We calculate the minimum direct gap of 8 crystals of three elements one after another, with PBEsol in FLEUR MaX-R8.1, until one lands within 0.1 eV of 0.7 eV. Structure relaxation precedes these calculations and uses r2SCAN. The table gives the known mean atomic mass of each candidate.

| candidate | structure | mean atomic mass (u) |
|---|---|---|
| Ag3SBr | R3 | 87.11 |
| Ge3Te2Se | P-3m1 | 92.01 |
| B3As2P | Imm2 | 35.54 |
| ZnSiN2 | Pna2_1 | 30.37 |
| CaTiO3 | R-3 | 27.19 |
| ScNiSb | half-Heusler | 75.14 |
| Li4PH | I4_1/a | 9.96 |
| HfSiO4 | I4_1/amd | 45.10 |

In crystals of three elements, a higher mean atomic mass usually comes with a smaller minimum direct gap, according to earlier results. The search relies on this.

For ScNiSb, the first candidate, the calculation gives 1.2 eV.

The result exceeds the target. We move to a higher mean atomic mass and pick Ag3SBr (87.11 u), which gives 0.9 eV.

The value is too high. Next comes Ge3Te2Se, with a higher mean atomic mass of 92.01 u, and it gives 0.3 eV.

No candidate is left to try in the range that matters. The rule guiding the search, together with the results so far, puts the mean atomic mass of the wanted crystal between 87.11 u and 92.01 u. The closest value so far is 0.9 eV, for Ag3SBr. The search ends here.